Dependence of the strain normal to the plane of Ni3Cu3Sn2 (Pm) on biaxial strain in the (001) plane

For Ni3Cu3Sn2 (Pm), we seek the biaxial strain in the (001) plane at which the strain normal to the plane comes to 1.7 % within 0.3 %, using PBE calculations in GPAW. Calculations are available only at -3, -1.5, +1.5 and +3 %, so the answer must be chosen from these settings.

Starting at +3 % gives -2.7 %. The value so far is too low. Since a crystal that is stretched in a plane usually gets thinner across it, the next run uses +1.5 %, which gives -1.5 %. A straight line through the two latest results gives about -2.5 % for the target. The nearest available setting, -3 %, yields 4.2 %. A linear estimate from the last two results puts the target at about -1.0 %, so the run is made at -1.5 %, the closest setting available, and gives 1.8 %. With this result inside the tolerance, the search stops.